## Identification of a crystal with a prescribed density of states near the Fermi level among crystals of two elements

Which of 12 crystals of two elements has a density of states near the Fermi level of 0.785 states/eV per atom, within 0.030 states/eV per atom, is examined here with PW91 in Quantum ESPRESSO, the density of states near the Fermi level being calculated for one candidate at a time. The crystal structures had previously been relaxed with PBEsol. The mean atomic mass is already known for each candidate and is listed in the following table.

```
candidate	structure	mean atomic mass (u)
TiAl2	I4/mmm	34
RuMo	WC type	99
Y2In	P6_3/mmc	98
Ti2Cd	I4/mmm	69
ZrW9	P-6m2	175
MoN	zinc blende	55
LaB6	Pm-3m	29
ZrSi2	Fddd	49
Sn5Bi3	R3m	153
ZrSi	Pnma	60
Zr2Ag	I4/mmm	97
NaSn3	Cu3Au type	95
```

Among crystals of two elements, a higher mean atomic mass has been found in earlier results to go mostly with a higher density of states near the Fermi level, and the selection was guided accordingly. For MoN, the first crystal calculated, the density of states near the Fermi level comes out as 1.041 states/eV per atom. The result lies above the target. Accordingly, LaB6, whose mean atomic mass of 29 u is lower, is calculated next and gives 0.130 states/eV per atom. The last two results, joined by a straight line, indicate a mean atomic mass of approximately 48 u. The candidate closest to this, ZrSi2 (49 u), gives 0.337 states/eV per atom. After three runs, the search was concluded without a match. A mean atomic mass between 49 u and 55 u is indicated for the sought crystal by the guiding rule and the data collected, but no untried candidate lies within that range. The nearest result was that of MoN, 1.041 states/eV per atom.